### Which of the crystals of space group I4_1/amd has the wanted mean nearest-neighbour distance

Search over 12 crystals of space group I4_1/amd for a mean nearest-neighbour distance of 1.803 Å, within 0.040 Å. Method: PET-MAD-S 1.6+D3(BJ). Program: UPET 0.3.1. One candidate per run.

The table lists the mean atomic mass of all candidates, known beforehand.

| candidate | mean atomic mass (u) |
|---|---|
| BaCu2O2 | 59.3 |
| HfSiO4 | 45.1 |
| ZrS2 | 51.8 |
| NaBiS2 | 74.0 |
| SrCu2O2 | 49.3 |
| CaCu2O2 | 39.8 |
| YAsO4 | 38.0 |
| TeI4 | 127.0 |
| HfO2 | 70.2 |
| ScInN2 | 46.9 |
| ZrSiO4 | 30.6 |
| SnO2 | 50.2 |

Earlier results for crystals of space group I4_1/amd show that a higher mean atomic mass mostly goes with a larger mean nearest-neighbour distance. This guides the choice.

SrCu2O2 is calculated first. It gives 1.953 Å. The result is above the target. CaCu2O2 has a lower mean atomic mass (39.8 u) and is tried next. It gives 1.922 Å. Too high. Next is a crystal with a lower mean atomic mass, ZrSiO4 at 30.6 u. Result: 1.706 Å. A straight line through the last two results puts the target at a mean atomic mass of about 34.7 u. Of the candidates left, YAsO4 comes nearest, with 38.0 u. It gives 1.786 Å. This is the crystal searched for. The search ends.